For Al3GaO6 (R3), which strain along [0001] under uniaxial stress gives a minimum direct gap of 4.74 eV, within 0.02 eV? We answer this with calculations in VASP, using PBEsol. The choice of settings is limited to 0, +1.5, +3 and +4.5 %, and no further values can be calculated.

The first run, at 0 %, gives 4.86 eV. With the first setting already at the limit of the range and its result too high, every remaining candidate lies on one side. Next in line is +3 %, with a result of 4.59 eV. Drawing a straight line through the last two results, we expect the target at about +1.3 %. The nearest setting we can use is +1.5 %. It gives 4.74 eV. That is close enough to the target to count, and the search ends here.